At what biaxial strain in the (100) plane does the volume per atom of GaCuSe2 (I-42d) reach 22.704 Å³, to within 0.010 Å³? We answer this with calculations using PET-OMat-S in UPET. Only the settings -0.5, 0, +0.5 and +1 % can be computed. Intermediate values are not available.

The first run, at 0 %, gives 22.620 Å³. It is known that stretching a crystal usually gives it more volume. With the present result too low, that points us towards +0.5 %, and the calculation there gives 22.710 Å³. This meets the target of 22.704 Å³ within the tolerance, and the search ends after two runs. To hit 22.704 Å³ exactly, interpolation between the runs points to a setting of about +0.467 %.